The target is a mean nearest-neighbour distance of 2.701 Å for BaYSe2F (P4/mmm), with a tolerance of 0.002 Å. The setting varied is the biaxial strain in the (001) plane. Each run uses PET-MAD-S 1.6 in UPET 0.3.1. Calculations are available only at -3, -2, -1 and 0 %.

The search starts at −2 %. The result is 2.676 Å. A result that is too low calls for a change of setting. The change is chosen because stretching a crystal usually moves its atoms apart. −1 % is taken next. It yields 2.689 Å. By a straight line through the last two results, the target lies at about −0.1 %. Of the available settings, 0 % is nearest. It yields 2.702 Å. The tolerance is met. The search took three runs in total.